The task is to find, among 13 crystals that contain titanium, a crystal with a volume per atom of 17.0 Å³, within 0.8 Å³. Candidates are calculated one after another with PBE in the unnamed plane-wave code. Each candidate's mean atomic mass is available beforehand and is shown in the table.

```
candidate         structure  mean atomic mass (u)
TiTa2           cubic Laves                136.59
TiCdTe3    cubic perovskite                108.62
Ca3TiN3                Cmcm                 30.02
Hf3Ti2N5               R-3m                 70.12
TiTe3                P6/mmm                107.67
Zr3TiC4                Pmmm                 46.20
Ti2Tl                P6/mmm                100.04
TiO2                   Pbcn                 26.62
TiC3                 P6/mmm                 20.98
Ti3H2                I4/mmm                 29.12
SrTiC2               P6/mmm                 39.88
TiC                    I4mm                 29.94
YTi                  P6/mmm                 68.39
```

In earlier results for crystals that contain titanium, the mean atomic mass and the volume per atom mostly rise together: a higher mean atomic mass goes with a larger volume per atom. This is used to select the next candidate.

For SrTiC2, taken first, the result is 18.9 Å³. The result exceeds the target. The next candidate therefore has a lower mean atomic mass: TiC (29.94 u), which gives 10.2 Å³. From the last two results, a linear estimate places the target near a mean atomic mass of 37.71 u. Ca3TiN3, with 30.02 u, is the nearest candidate left and gives 16.7 Å³. The result falls within the tolerance, and the search among the crystals stops here after three runs.